To find the pressure that gives HgO (rock salt) a mean nearest-neighbour distance of 2.40 Å within 0.01 Å, I ran a series of PBEsol calculations with SIESTA 5.4.2. I could run the calculations only at the following settings: 0, 4, 8, 12 and 16 GPa.

My first calculation was made at 0 GPa and gave 2.42 Å.

The last result was too high, and because pressure usually brings the atoms closer together, the following run used 4 GPa. It returned 2.40 Å.

Since this value lies within the tolerance, no further runs were needed, and the search took two runs in total.